**Picking one crystal from crystals of two elements by its maximum zone-centre phonon frequency without LO shift**

The question is which of 12 crystals of two elements reaches a maximum zone-centre phonon frequency without LO shift of 374 cm⁻¹, within 20 cm⁻¹. Candidates are calculated one after another using PET-OMat-S in UPET.

The candidates, with volume per atom as known from earlier calculations:

```
candidate    structure  volume per atom (Å³)
Mn4N             Pm-3m                  10.5
CoSn2           I4/mcm                  18.6
AuPt7            Fm-3m                  15.8
VCu8            I4/mmm                  12.2
Al3Mo           I4/mmm                  15.2
HfV2       cubic Laves                  16.3
NiHg4            Im-3m                  23.7
NiAu3       Cu3Au type                  16.2
Ni5Ir3            Cmm2                  12.3
BePd         CsCl type                  11.3
TiO2              Pa-3                   9.8
Al2Cu           I4/mmm                  14.5
```

The choice follows earlier results for crystals of two elements: those with a larger volume per atom mostly have a lower maximum zone-centre phonon frequency without LO shift.

First candidate: NiAu3, with a maximum zone-centre phonon frequency without LO shift of 160 cm⁻¹.

That is below the target, so the next candidate should have a smaller volume per atom: BePd, whose volume per atom is 11.3 Å³. It gives 361 cm⁻¹.

Done. BePd gives 361 cm⁻¹, within range of 374 cm⁻¹, after two runs.